Which pressure gives Ca3TiAs2C (P-6m2) a lattice parameter c of 13.374 Å, to a tolerance of 0.010 Å? Runs with SevenNet-l3i5 in SevenNet settle the question. Results can be obtained at 0, 1, 2 and 4 GPa and at no other setting.

The initial run is made at 0 GPa and gives 13.488 Å. The last value was too high, and pressure usually shortens the lattice parameters. Accordingly, 2 GPa is tried next and yields 13.377 Å. That result lies within the tolerance, and the search is complete.